# Search for the strain along [110] under uniaxial stress that gives SrCu2O2 (I4_1/amd) a target volume per atom

At which strain along [110] under uniaxial stress does SrCu2O2 (I4_1/amd) have a volume per atom of 14.368 Å³? A deviation of up to 0.009 Å³ is accepted. The search uses r2SCAN+D4 calculations run in the unnamed plane-wave code. Runs are possible only at the following settings: -1.6, -0.8, 0, +0.8 and +1.6 %.

At 0 %, the first run gives 14.418 Å³.

The current value is too high. It is known that stretching a crystal usually gives it more volume. The next setting is chosen on that basis. The run uses -0.8 %. It gives 14.373 Å³. The condition is fulfilled. No further runs are needed.